I searched 10 crystals that contain lead for a bulk modulus of 85.9 GPa, with a tolerance of 5.0 GPa, calculating one candidate at a time with PBEsol in VASP. Earlier calculations give the volume per atom of each candidate, listed in the table below.

| candidate | volume per atom (Å³) |
|---|---|
| Nb4Co4SnPb3 (P-43m) | 17.60 |
| BaPbTe2 (P4/mmm) | 37.91 |
| ZnPbAsP (P3m1) | 24.72 |
| Si9Pb (Imm2) | 21.52 |
| SnPbO3 (R-3) | 16.48 |
| CaPbTe2 (P4/mmm) | 32.62 |
| GePb2C (P-4m2) | 24.68 |
| Si5PbN8 (R-3m) | 9.41 |
| NbCoPb (half-Heusler) | 17.80 |
| CaSn2Pb (P4/mmm) | 26.83 |

I chose the next candidate using a trend from earlier results: for crystals that contain lead, a larger volume per atom mostly means a lower bulk modulus.

The first run, on BaPbTe2, gives 36.8 GPa.

The value is too low, so CaSn2Pb is tried next for its smaller volume per atom of 26.83 Å³. It gives 48.0 GPa.

That is too low. The next candidate has a smaller volume per atom. It is GePb2C, at 24.68 Å³, and it gives 56.8 GPa.

A straight line through the last two results puts the target at a volume per atom of about 17.57 Å³. Of the candidates left, Nb4Co4SnPb3 comes nearest with 17.60 Å³, and it gives 163.5 GPa.

A linear estimate from the last two results gives a volume per atom of roughly 22.75 Å³, so I went with Si9Pb (21.52 Å³), the closest left, and got 82.5 GPa.

So this crystal is the answer, after five runs.